We sought the strain along [001] under uniaxial stress at which the uniaxial stress of InWO3 (cubic perovskite) reaches 3.5 GPa, within 0.5 GPa, using PBEsol calculations in the unnamed plane-wave code. Runs can be carried out only at -1.5, -0.75, +0.75 and +1.5 %, with no intermediate settings.

Starting at -0.75 %, we obtain -2.7 GPa. It is known that more stretching needs more tensile stress. As the value reached so far is too low, the search moves to the side this points to, where +1.5 % gives 4.7 GPa.

Since the target falls between the values at -0.75 % and +1.5 %, we chose +0.75 %, which lies in between, and obtained 2.4 GPa. No available setting reproduces 3.5 GPa within the tolerance. The results for the neighbouring settings +0.75 % and +1.5 % enclose the target, and the one for +0.75 %, 2.4 GPa, comes closest. Interpolating linearly between them places the target at about +1.11 %.